### Search for a target Drude plasma energy in a set of crystals that contain aluminium

Which of 15 crystals that contain aluminium has a Drude plasma energy of 5.9 eV, within 0.1 eV? The Drude plasma energy is calculated for one candidate at a time with PBE in VASP. Values of the Fermi velocity, known from earlier calculations, are listed for all candidates below.

```
candidate,structure,mean Fermi velocity (×10⁵ m/s)
Al2Ni,Immm,7.72
AlP2,P6/mmm,11.30
Al2NiCu,R3m,5.17
TiAl2Cu,R3m,3.11
TiAl3,Imm2,4.96
AlCo3,P-6m2,2.94
AlNi,WC type,6.13
Sc2AlAg,F-43m,1.51
Al2PN,R-3m,8.16
Al2Co,I4/mmm,3.21
TiAlN2,P-4m2,2.94
NbAlNiCu,P4mm,4.36
Al2NiCu,Heusler,10.09
AlAgPtIr,P4mm,4.67
TiTaAlRu,P4mm,2.43
```

In earlier results for crystals that contain aluminium, the Fermi velocity and the Drude plasma energy mostly rise together, so that a higher Fermi velocity tends to accompany a higher Drude plasma energy. This informs the choice of candidate.

The first result, for TiAl3, is 5.0 eV. The value lies below the target. Moving to a higher Fermi velocity, the next choice is AlNi (Fermi velocity: 6.13 ×10⁵ m/s), with the result 6.1 eV. Drawing a straight line through the last two points gives a Fermi velocity of approximately 5.92 ×10⁵ m/s. Among the candidates not yet calculated, Al2NiCu (R3m) (5.17 ×10⁵ m/s) is nearest, and it gives 5.9 eV. This candidate satisfies the target within the tolerance, which completes the search after three runs.